## Searching among crystals that contain rhodium for a target density

Which of 11 crystals that contain rhodium has a density of 6.88 g/cm³, within 0.20 g/cm³? To find out, the density was calculated for one candidate after another with revPBE in SIESTA.

The following table lists the known mean atomic mass of each candidate.

```json
[
  {"candidate": "ZrRh", "structure": "CsCl type", "mean atomic mass (u)": 97},
  {"candidate": "NaRhO2", "structure": "Fd-3m", "mean atomic mass (u)": 39},
  {"candidate": "PtRh", "structure": "R-3m", "mean atomic mass (u)": 149},
  {"candidate": "NbRh3", "structure": "Cu3Au type", "mean atomic mass (u)": 100},
  {"candidate": "Al2Rh", "structure": "P4/mmm", "mean atomic mass (u)": 52},
  {"candidate": "Al2RhRu", "structure": "P4/mmm", "mean atomic mass (u)": 64},
  {"candidate": "LiRhO2", "structure": "Fd-3m", "mean atomic mass (u)": 35},
  {"candidate": "Al8PtRh2Ru", "structure": "C2/m", "mean atomic mass (u)": 60},
  {"candidate": "CuRhO2", "structure": "I4_1/amd", "mean atomic mass (u)": 50},
  {"candidate": "AlRh", "structure": "CsCl type", "mean atomic mass (u)": 65},
  {"candidate": "Co9RhIr2", "structure": "P-62m", "mean atomic mass (u)": 85}
]
```

In earlier results for crystals that contain rhodium, the mean atomic mass and the density mostly rise together, with a higher mean atomic mass going with a higher density, and this guided the choice.

I began with PtRh, which gives 16.44 g/cm³. Since the result is too high, I moved to CuRhO2, whose mean atomic mass is lower at 50 u, and this gives 7.44 g/cm³. Based on a straight line through the last two results, the mean atomic mass needed is about 44 u. The closest remaining candidate is NaRhO2 (39 u), giving 5.74 g/cm³. The search therefore ended without a match. On the basis of the results so far and the rule guiding the search, the crystal being sought should have a mean atomic mass between 39 u and 50 u, yet none of the untried candidates falls within that range. The closest result was that of CuRhO2, at 7.44 g/cm³.